# Selecting from crystals that contain lead by formation energy

Which of 11 crystals that contain lead reaches a formation energy of -1.07 eV/atom, within 0.10 eV/atom? Each candidate is calculated in turn with PBEsol in VASP 6.6.1. The following table gives, for each candidate, the volume per atom obtained in earlier calculations.

```
candidate,structure,volume per atom (Å³)
Pb3O4,P4_2/mbc,18.57
BaZr2PbO6,Cm,14.57
SiSn4Pb3,Cm,35.04
TiMoPb2O6,P4/mmm,12.31
Zr3Cu2Au2Pb2,Amm2,19.03
ZrTiPb2S6,Amm2,23.86
CaTi2PbO6,P4mm,12.03
CrPb2,P6_222,24.55
Zn2Pb2SeS3,P3m1,26.28
Zn2Pb3Se2S3,Cm,26.26
MgPbS2,R-3m,21.50
```

Among crystals that contain lead, a larger volume per atom has mostly come with a higher formation energy in earlier results, which guides the selection.

1. The search starts with SiSn4Pb3, which gives 0.22 eV/atom.
2. Too high. Moving to a smaller volume per atom, the next candidate is Zn2Pb2SeS3 (26.28 Å³), which gives -0.49 eV/atom.
3. The last two results, joined by a straight line, point to a volume per atom of about 19.12 Å³. Of the remaining crystals, Zr3Cu2Au2Pb2, with 19.03 Å³, is closest and gives -0.22 eV/atom.
4. Contrary to the rule of thumb, Zr3Cu2Au2Pb2 lies further from the target, which shows that the volume per atom does not decide alone. The search continues. Since the result is too high, BaZr2PbO6 is taken next, with its smaller volume per atom of 14.57 Å³. It gives -2.99 eV/atom.
5. Drawn through the last two results, a straight line meets the target at a volume per atom of about 17.66 Å³. Nearest among those left is Pb3O4, at 18.57 Å³. It yields -1.10 eV/atom.

The crystal sought is thus found, its value meeting the target of -1.07 eV/atom within the tolerance.